## Finding the share of As replaced by P that gives Al2SbAs (P3m1) a target lattice parameter a

For Al2SbAs (P3m1) we ask which share of As replaced by P gives a lattice parameter a of 4.100 Å within 0.004 Å. The answer comes from a series of r2SCAN calculations carried out in the unnamed code. Only 0, 33.3, 66.7 and 100 % can be chosen as settings for a run.

We begin with 66.7 %, which gives 4.127 Å. Too high. With only one point we do not yet know which way to move, so we run at 100 % and get 4.102 Å. With this, we are within the tolerance of the target, and no further runs are needed.